Tuning the volume per atom of Ga3B3AsN5 (Cm) through the strain along [100] under uniaxial stress

Using SevenNet-l3i5+D3(BJ) in SevenNet 0.13.0, we look for the strain along [100] under uniaxial stress that brings the volume per atom of Ga3B3AsN5 (Cm) to 11.147 Å³, within 0.007 Å³. We're limited here, because the only settings available for a run are 0, +0.8, +1.6 and +2.4 %.

First we try +2.4 %. That gives 11.160 Å³. What we have so far is too high. Physics helps here: stretching a crystal usually gives it more volume. Following that, the next setting is +0.8 %, and it gives 11.094 Å³. The results at +0.8 % and +2.4 % bracket the target. Running at +1.6 %, between the two, gives 11.124 Å³. What we end up with is a target, 11.147 Å³, caught between +1.6 % and +2.4 %, two adjacent settings whose results both miss it by more than the tolerance. Of the two, +2.4 % comes closer, giving 11.160 Å³, and a linear estimate between them places the target at about +2.11 %.